Calculations with PBE, carried out in VASP, are used to find the biaxial strain in the (0001) plane at which W2Mo5N7 (P-6m2) has a mean nearest-neighbour distance of 2.178 Å, to within 0.001 Å. At settings other than -2.25, -1.5, -0.75 and 0 %, no runs could be done.

At −2.25 %, the first calculation yields 2.166 Å.

The current result is too low, and stretching a crystal usually moves its atoms apart. This fixes the side on which the next setting is chosen. At −1.5 % the calculation gives 2.170 Å.

A straight line fitted through the two latest points meets the target near 0.00 %. The closest setting available, 0 %, yields 2.179 Å.

This lies within the tolerance, and the search ends after three runs.